I want to find which of 9 crystals that contain beryllium has a minimum direct gap of 7.874 eV, within 0.300 eV. I calculate the minimum direct gap one candidate at a time with LDA in GPAW. Below is the volume per atom of each candidate, taken from earlier calculations.

```
candidate,structure,volume per atom (Å³)
BeS,wurtzite,13.89
ZnBe3O4,Amm2,8.17
Zn3BeTe4,P3m1,25.35
BeCdHgSe3,P3m1,23.63
BeSnP2,I-42d,19.07
BeF2,fluorite,7.45
BeSe,zinc blende,16.47
ZnBeS2,P3m1,16.17
BeSO4,I-4,11.23
```

In earlier results for crystals that contain beryllium, the volume per atom and the minimum direct gap mostly move in opposite directions, with a larger volume per atom usually meaning a smaller minimum direct gap. This guides my choice.

My first calculation is for ZnBeS2. The result is 3.217 eV. That is too low, so I take a crystal with a smaller volume per atom: BeF2, with 7.45 Å³. It gives 7.824 eV. So this is the one, found after two runs.